## The volume per atom across crystals of space group C2/m and the choice of a candidate

Which of 8 crystals of space group C2/m has a volume per atom of 11.61 Å³, to within 0.50 Å³? To answer this, the volume per atom is calculated candidate by candidate with SevenNet-0+D3(BJ), using SevenNet 0.13.0.

Already available for every candidate is the mean atomic mass, listed in the following table.

| candidate | mean atomic mass (u) |
|---|---|
| H4C9N2O | 9.76 |
| WSeS | 98.29 |
| Bi4Se3S3 | 116.90 |
| Sc2Si2O7 | 23.46 |
| MgCdCl4 | 46.42 |
| Sc2SiGeO7 | 27.51 |
| YAlSi2O7 | 25.82 |
| ScInO3 | 41.55 |

In earlier results for crystals of space group C2/m, those with a higher mean atomic mass have mostly shown a larger volume per atom too, and the selection of candidates relies on this.

As the first candidate we take ScInO3. Its volume per atom comes out at 12.79 Å³.

To bring the value down toward the target, a crystal with a lower mean atomic mass is chosen next: Sc2SiGeO7, at 27.51 u, which gives 12.12 Å³.

By a straight line through the last two results, the target lies near a mean atomic mass of 16.82 u. Sc2Si2O7 comes closest among the rest (23.46 u) and gives 11.62 Å³.

That agrees with the target of 11.61 Å³ closely enough, so this is the crystal in question, and the search stops.